To identify which of 11 crystals that contain iron had an elastic constant C33 of 199 GPa within 6 GPa, the candidates were calculated individually with MEAM in LAMMPS. The following table records the volume per atom of the candidates, taken from calculations made earlier.

| candidate | structure | volume per atom (Å³) |
|---|---|---|
| Fe2Co7Ni | P3m1 | 11.2 |
| Fe4Co3 | R3 | 11.5 |
| FeCoNi2 | R3m | 11.3 |
| FePd | R-3m | 13.7 |
| Fe2CoNi | I-4m2 | 11.5 |
| Mn2FeCo9 | P4/mmm | 11.2 |
| Mn3Fe13 | P4/mmm | 11.8 |
| FePd | P3m1 | 13.5 |
| MnFe2Ni2 | P4/mmm | 11.7 |
| Mn2FeNi | P4/mmm | 11.9 |
| Fe2Co3Ni5 | P4/mmm | 11.3 |

Earlier results for crystals that contain iron showed that those with a larger volume per atom mostly had a lower elastic constant C33, and this guided the choice of candidates.

The search began with Fe2Co3Ni5, which gave an elastic constant C33 of 252 GPa. As the value exceeded the target, the next candidate was Mn2FeNi, whose volume per atom was larger at 11.9 Å³. The result was 196 GPa. This crystal matched the target of 199 GPa, and the search ended after two runs.